The target is a change in volume per atom of 8.9 %, with a tolerance of 0.2 %, among 11 point defects in crystals that contain gallium. Each candidate is calculated separately with PBE in SIESTA.

For each candidate, the distance to the site's neighbours from earlier calculations is as follows.

| candidate | crystal structure | defect | mean distance to neighbours (Å) |
|---|---|---|---|
| InGaZnO4 | R3m | N-doped, cell of 28 atoms | 2.0098 |
| CaGa | Cmcm | 12.5% Sn | 2.8356 |
| GaSb | zinc blende | 6.25% Se | 2.6856 |
| AlGaAsN | P3m1 | 25% C | 1.9952 |
| Ga2In5P7 | Imm2 | Sn-doped, cell of 28 atoms | 2.6293 |
| Ga2In3As5 | I-4m2 | 20% Te | 2.9588 |
| Ga4As3P | Cm | 12.5% Si | 2.4546 |
| GaIn3P4 | Amm2 | 12.5% Se | 2.7088 |
| Ga5Bi3P2 | Imm2 | 20% Si | 2.7419 |
| GaInAsN | P3m1 | Si-doped, cell of 36 atoms | 1.7933 |
| Li4Ga2PdPt | R3m | Ge-doped, cell of 32 atoms | 2.6180 |

In earlier results for point defects in crystals that contain gallium, the distance to the site's neighbours and the change in volume per atom mostly rise together. A larger distance to the site's neighbours therefore points to a larger change in volume per atom, and that guides the choice.

For CaGa with 12.5% Sn, the first candidate, the result is 3.4 %.

That is too low, so the next pick has a larger distance to the site's neighbours: Ga2In3As5 with 20% Te, with 2.9588 Å. It gives 8.9 %.

That matches the target within the tolerance, so the search stops with this crystal.